## Finding the biaxial strain in the (001) plane that gives SrSbP (P4/nmm) the mean nearest-neighbour distance we want

At what biaxial strain in the (001) plane does the mean nearest-neighbour distance of SrSbP (P4/nmm) reach 2.6358 Å, to within 0.0006 Å? In this example we answer that question with PET-MAD-S 1.6 calculations in UPET. Runs are possible at 0, +0.8, +1.6 and +2.4 %, and at no other settings in between or beyond these.

At 0 %, the first run comes out at 2.6467 Å. Our first run sat at one end of the range of settings, and the value it gave was too high. The only way forward is towards the other end, so we try +1.6 % next and obtain 2.6393 Å.

A straight line through the last two runs reaches the target at about +2.36 %. The nearest setting available is +2.4 %, which gives 2.6355 Å. This is near enough to 2.6358 Å, so we stop after three runs.